Young's modulus across crystals of space group C222: finding a suitable candidate

Using PET-OMat-S in UPET, we calculate the Young's modulus of 15 crystals of space group C222 one by one until we find a value within 10 GPa of 52 GPa.

For each candidate we already have the formation energy from previous calculations, as listed here:

```
candidate     formation energy (eV/atom)
Ta2NbSi2Ge4                        -0.33
NbMo2Si6                           -0.48
TiVSi3Ge                           -0.44
NiPdSn8                            -0.18
Hf3TiSi8                           -0.47
In3AsP2                            -0.23
TiNb2Si6                           -0.54
Si2Ge3Sn                            0.07
ZnFeSn8                             0.03
Ti2TaVSi4Ge4                       -0.39
Ga8AuSb                            -0.03
HfTa2Si4Ge2                        -0.39
NiAgSn8                            -0.05
HfNb2Si6                           -0.51
ZrTi2TaSi8                         -0.51
```

Earlier results for crystals of space group C222 show that those with a higher formation energy mostly have a lower Young's modulus. We use this to guide the choice of the next candidate.

We start with Ga8AuSb. It gives 26 GPa. Since the value is too low, the next choice is NiPdSn8, whose formation energy of -0.18 eV/atom is lower. It yields 51 GPa. This crystal falls within the tolerance of the target, so the search ends with it.